**The strain along [110] under uniaxial stress at which NiPt2Ru (P4/mmm) reaches a target mean nearest-neighbour distance**

This entry records a search for the strain along [110] under uniaxial stress that brings the mean nearest-neighbour distance of NiPt2Ru (P4/mmm) to 2.6469 Å, with a tolerance of 0.0050 Å. Each run uses SCAN in VASP. Calculations are available only at -3.6, -2.4, -1.2 and 0 %.

Starting at -3.6 %, the result is 2.5545 Å. At this stage the result is too low. It is known that stretching a crystal usually moves its atoms apart, so the search moved to -2.4 %, which gave 2.5863 Å.

On a linear estimate from the two latest runs, the target lies near -0.1 %. The nearest setting is 0 %, giving 2.6499 Å. This meets the target within the tolerance, so the search is complete after three runs.

Each calculation mentioned above appears in the following table, ordered as it was run.

| strain (%) | mean nearest-neighbour distance (Å) |
|---|---|
| -3.6 | 2.5545 |
| -2.4 | 2.5863 |
| 0 | 2.6499 |